This search goes through 8 crystals that contain mercury for a minimum direct gap of 0.250 eV, within 0.050 eV. LDA (VWN) calculations in FLEUR treat one candidate at a time. Before these calculations, each structure was relaxed with r2SCAN. The table lists the known mean atomic mass for each candidate.

```
candidate          structure  mean atomic mass (u)
CsHgF3      cubic perovskite                 78.10
ZnHgS2                P6_3mc                 82.52
Zn3HgS4                 P3m1                 65.62
Cd2HgS3                 P3m1                 86.93
Zn3HgTe4                P3m1                113.39
Cd2HgS3                I-4m2                 86.93
Be3HgSe2S2              Pmm2                 56.21
Li2HgSiSe4             I-42m                 69.80
```

Earlier results for crystals that contain mercury suggest that a higher mean atomic mass usually comes with a smaller minimum direct gap. The search uses this.

1. For Cd2HgS3 (P3m1), the first candidate, the minimum direct gap comes out as 0.156 eV.
2. Too low. Next comes ZnHgS2, with a lower mean atomic mass of 82.52 u. Result: 0.215 eV.

This crystal meets the target of 0.250 eV, and the search ends after two runs.